# Identifying a crystal with the required formation energy among crystals of space group Cmcm

This section describes a search among 10 crystals of space group Cmcm for one whose formation energy equals -0.52 eV/atom, within 0.09 eV/atom. Each candidate is calculated individually with r2SCAN in the unnamed code.

Each candidate is listed below together with its mean atomic mass, which is already known.

```
candidate    mean atomic mass (u)
Cu3Se2S                        63
NaLiH4Cl2O2                    14
LiH2ClO                        12
AgBF4                          32
Ta3Ru                         161
ZrAl                           59
TiV2C                          40
ZrSi                           60
MgSiO3                         20
Hf3AlN                        115
```

Earlier results for crystals of space group Cmcm show that those with a higher mean atomic mass mostly have a higher formation energy. This relation is used to guide the choice of candidates.

The first calculation is carried out for Cu3Se2S and yields a formation energy of -0.25 eV/atom. This is too high, so a crystal with a lower mean atomic mass is chosen next: TiV2C, with a mean atomic mass of 40 u. It gives -0.47 eV/atom. This crystal meets the criterion, and no further candidates need to be examined.